The aim is to find, among 11 crystals that contain nitrogen, one with a density of 12.6 g/cm³, to within 0.4 g/cm³. Candidates are calculated one after another with rev-vdW-DF2, using CP2K 2026.2.

The table below gives the known mean atomic mass of each candidate.

```
candidate  structure  mean atomic mass (u)
TiTaWN3           Pm                  75.8
SrCN2           R-3m                  31.9
ScAl4GaN6         Cm                  25.6
Sc3InN4         C2/m                  38.2
CaN2          I4/mmm                  22.7
ZrTi2N3         Immm                  38.2
AlB3N4         P-43m                  14.4
ZrHf4N5         Immm                  87.5
InAlN2          R-3m                  42.5
TaNbN2           P-6                  75.5
YIn3N4         Pm-3m                  61.2
```

Among crystals that contain nitrogen, a higher mean atomic mass has mostly gone with a higher density in earlier results. The search uses this to pick candidates.

Candidate 1 is InAlN2. The calculation gives 6.5 g/cm³.

Below the target. Next is ZrHf4N5, with a mean atomic mass of 87.5 u, which is higher. The calculation gives 12.5 g/cm³.

The result is within the tolerance. This is the crystal we were searching for.